### Finding a set effective electron mass among crystals of three elements

Task: among 9 crystals of three elements, find one with an effective electron mass of 0.509 mₑ, within 0.030 mₑ. Method: PBEsol. Program: VASP. One candidate per run. Known values of band gap from earlier calculations are given in the table for each candidate.

```
candidate         band gap (eV)
Ca2PbO4 (Pbam)            1.540
K4PbI6 (Pbam)             3.036
Sr3MgSe4 (Pm-3m)          0.706
Sc2TeO6 (R-3)             2.788
Ga3InN4 (Amm2)            0.776
Zn2SeS (P-4m2)            1.545
YGaN2 (C2/m)              1.486
Li3Cu2Cl5 (C2/m)          1.609
CaPbO3 (R-3)              1.532
```

Earlier data on crystals of three elements: band gap and effective electron mass mostly rise together. So a larger band gap points to a larger effective electron mass. This guides the selection.

Run 1 is for Zn2SeS. It gives 0.129 mₑ. Below the target. Next candidate: Sc2TeO6, with a larger band gap of 2.788 eV. Result: 0.819 mₑ. Above the target. Next candidate: Li3Cu2Cl5, with a smaller band gap of 1.609 eV. Result: 0.516 mₑ. The result is within the tolerance. This crystal is the answer. The search took three runs.